# Adjusting share of As replaced by Sb to reach a target longitudinal speed of sound in GaIn5As6 (Cm)

This entry records a search for the share of As replaced by Sb at which GaIn5As6 (Cm) has a longitudinal speed of sound of 3.150 km/s, to within 0.040 km/s. All runs use SevenNet-l3i5+D3(BJ) in SevenNet. No settings other than 0, 16.7, 50, 83.3 and 100 % could be computed in this series.

The first run, at 0 %, gave 3.947 km/s. Because the first run was made at the extreme setting and its result was too high, the search can proceed in one direction only. The run at 16.7 % followed and gave 3.767 km/s. A linear estimate from the last two results places the target near 74 %. The run at 83.3 %, the closest setting available, gave 3.298 km/s. The target was approached but not reached. The next run was therefore made further along, at 100 %, and it gave 3.169 km/s. The result agrees with the target of 3.150 km/s within the tolerance, so no further runs are needed. The search took four runs.

A complete record of the runs, arranged in the order in which they were performed, is given below.

| share replaced (%) | longitudinal speed of sound (km/s) |
|---|---|
| 0 | 3.947 |
| 16.7 | 3.767 |
| 83.3 | 3.298 |
| 100 | 3.169 |